# Searching crystals of three elements for a given basal-plane thermal expansion coefficient at 300 K

Among 14 crystals of three elements, I looked for one with a basal-plane thermal expansion coefficient at 300 K of 7 ×10⁻⁶/K, give or take 1 ×10⁻⁶/K. Each candidate was calculated separately with PET-OMAD-S in UPET 0.3.1.

These are the bulk modulus values from earlier calculations, one per candidate:

```
candidate  structure  bulk modulus (GPa)
Ca2NCl          R-3m               61.91
Ga4SbAs3        P3m1               58.43
InBN2          P-4m2              213.39
Cs2HgO2       I4/mmm               23.92
NaSbN2          R-3m              104.46
ZrMoC2         P-6m2              270.62
BaICl         P4/nmm               26.54
WMoC2          P-3m1              358.94
K4ZnP2          R-3m               17.67
HfMoC2         P-3m1              264.65
TiSi3C4         P3m1              194.72
SrAuSb      P6_3/mmc               53.27
CaCrO4      I4_1/amd               75.02
GaIn2N3        P-3m1              181.46
```

The earlier results for crystals of three elements point to a trend: a higher bulk modulus mostly goes along with a smaller basal-plane thermal expansion coefficient at 300 K. That's what guides the choice here. The first calculation is for BaICl. It gives 34 ×10⁻⁶/K. Since the result is above the target, I picked a crystal with a higher bulk modulus, HfMoC2 with 264.65 GPa, and got 12 ×10⁻⁶/K. From the last two results, a linear estimate gives a bulk modulus of about 318.77 GPa. Of the remaining crystals, WMoC2 is nearest with 358.94 GPa. Its result is 7 ×10⁻⁶/K. This crystal fits 7 ×10⁻⁶/K, which means the search is over after three runs.